We are given 8 crystals with the rock-salt structure and need one with a band gap of 8.2 eV, to within 0.2 eV. Candidates are calculated one by one using HSE06@PBE in GPAW 26.7.0. All geometries come from an earlier relaxation with LDA.

We start from the mean atomic mass, which is known for all candidates:

| candidate | mean atomic mass (u) |
|---|---|
| BaS | 84.7 |
| CaO | 28.0 |
| SrO | 51.8 |
| AgI | 117.4 |
| KF | 29.0 |
| BaO | 76.7 |
| NaF | 21.0 |
| SrSe | 83.3 |

To guide the choice, we use a trend from earlier results for crystals with the rock-salt structure: those with a higher mean atomic mass mostly have a smaller band gap.

1. The first candidate is AgI, whose band gap comes out as 1.4 eV.
2. As the value falls short of the target, the next candidate should have a lower mean atomic mass. This is KF, at 29.0 u, which gives 8.9 eV.
3. Too high, then. Next is SrO, whose mean atomic mass of 51.8 u is higher, and it yields 5.0 eV.

Here the search ends without a result. By the rule that guided it and the outcome of the three runs, the wanted mean atomic mass lies between 29.0 u and 51.8 u. Since none of the untried candidates falls in that interval, there is nothing left to compute. The closest value obtained was 8.9 eV, for KF.